The in-plane stress of Te2C (Pbcn) depends on the biaxial strain in the (001) plane. We look for the biaxial strain in the (001) plane at which it equals 0.09 GPa, within 0.02 GPa. All runs use HSE06+D3 in VASP. The calculations are limited to the settings -2.4, -1.2, +1.2 and +2.4 %.

We begin at +2.4 %. The result is 0.14 GPa. Physics helps here: more stretching needs more tensile stress. The current value is too high. So we move to +1.2 %. Its result is 0.08 GPa. That is close enough to 0.09 GPa. No further run is needed.